### Finding the biaxial strain in the (10-10) plane that gives ScAlN2 (R-3m) the density I want

To find the biaxial strain in the (10-10) plane at which ScAlN2 (R-3m) has a density of 3.94 g/cm³ (within 0.01 g/cm³), I ran a series of PBE calculations with the unnamed plane-wave code. We can run the calculation at 0, +1.2, +2.4 and +3.6 % and at no other setting.

The search begins at 0 %, which gives 4.16 g/cm³. The value so far is too high, and since stretching a crystal usually lowers its density, the next setting to try is +2.4 %, which gives 4.01 g/cm³.

From a straight line through the last two runs, the target should be met at around +3.5 %. The closest setting is +3.6 %, and it gives 3.94 g/cm³. That is within the tolerance of the target, so the search stops here.